The target is an effective hole mass of 0.16 mₑ within 0.04 mₑ. Candidates are 14 crystals of space group Pm, calculated successively with r2SCAN in GPAW 26.7.0. Previously calculated minimum direct gaps of the candidates are given below.

```
candidate      minimum direct gap (eV)
Si3Ge3N8                           4.0
Sn6Pb2Te2Se5S                      1.1
ZnCd3Se4                           1.1
Sc4AlIn3N8                         1.7
Al2Ga2AsP3                         1.8
MgZn3Se3S                          2.2
MgZn3S4                            3.0
Mg3Zn5O8                           2.1
Mg7HgTe8                           1.8
Si5Sn3                             0.5
ZnCd3S4                            1.7
ZnCd3Te4                           1.2
HfTi2SiO8                          2.2
ScAlGaInAs4                        1.0
```

Earlier results show that crystals of space group Pm with a larger minimum direct gap mostly have a larger effective hole mass. The selection follows this trend.

The calculation begins with Sn6Pb2Te2Se5S and yields 0.69 mₑ. Too high. A smaller minimum direct gap is needed, so Si5Sn3 (minimum direct gap 0.5 eV) is calculated, giving 0.14 mₑ. This is the crystal sought, found after two runs.